### Choosing the biaxial strain in the (0001) plane at which MoSe2 (P6_3/mmc) attains a required volume per atom

We want the biaxial strain in the (0001) plane at which MoSe2 (P6_3/mmc) has a volume per atom of 19.195 Å³, within 0.030 Å³. To find it, runs are made with PBE+D3(BJ) in GPAW 26.7.0. Only the settings -2.25, -1.5, -0.75 and 0 % are available for calculation.

We begin at 0 %, which gives 19.678 Å³. The current value is too high. It is known that stretching a crystal usually gives it more volume, so the appropriate next step is -1.5 %, for which the value is 19.213 Å³. The result falls within the tolerance, so no further runs are needed. In all, two runs were made.